Finding the share of Co replaced by Ni that gives CoPd (R-3m) the density of states near the Fermi level we want

You wanted to know at which share of Co replaced by Ni CoPd (R-3m) has a density of states near the Fermi level of 1.18 states/eV per atom, to within 0.01 states/eV per atom. I ran PBEsol in VASP at several settings to find out. Keep in mind that the calculations can only be done at 0, 25, 50, 75 and 100 %.

At 100 %, the first result was 1.47 states/eV per atom. After the first result came back too high at an end of the range, the search could only go one way. 50 % was next in line and returned 1.32 states/eV per atom.

A linear estimate from the last two runs gives about 3 %. Running at 0 %, the nearest setting available, gave 1.18 states/eV per atom. That meets the target: at 0 %, the value is 1.18 states/eV per atom. It took three runs.